### Selecting among crystals that contain copper by maximum zone-centre phonon frequency without LO shift

The goal is a maximum zone-centre phonon frequency without LO shift of 167.9 cm⁻¹, within 7.0 cm⁻¹, and the candidates are 11 crystals that contain copper. Calculations with PET-OMat-S in UPET are done for one candidate at a time. The table below lists the mean nearest-neighbour distance of every candidate, taken from earlier calculations.

| candidate | mean nearest-neighbour distance (Å) |
|---|---|
| CoCu2Ag (P-6m2) | 2.558 |
| AlCu2Ir (R3m) | 2.501 |
| CuAgPdSn (Pmmm) | 2.791 |
| Al8Ni6CuPt (Pmmm) | 2.514 |
| Cu3Rh (R-3m) | 2.566 |
| Ni2Cu5 (R-3m) | 2.515 |
| Al3NiCu2 (P4/mmm) | 2.535 |
| GaCu2Ag3Pd2 (Pmmm) | 2.691 |
| VCuGe2O6 (R3) | 1.923 |
| CoNiCu (I4mm) | 2.459 |
| InFeCuMo (P4mm) | 2.550 |

For crystals that contain copper, earlier results indicate that the maximum zone-centre phonon frequency without LO shift is mostly lower where the mean nearest-neighbour distance is larger. The choice of candidates follows this trend.

The first candidate is Al8Ni6CuPt, and its maximum zone-centre phonon frequency without LO shift comes out at 367.5 cm⁻¹.

That is too high. A candidate with a larger mean nearest-neighbour distance is needed, so CuAgPdSn (2.791 Å) comes next and gives 172.0 cm⁻¹.

The result lies within the tolerance, which makes this the crystal the search set out to find.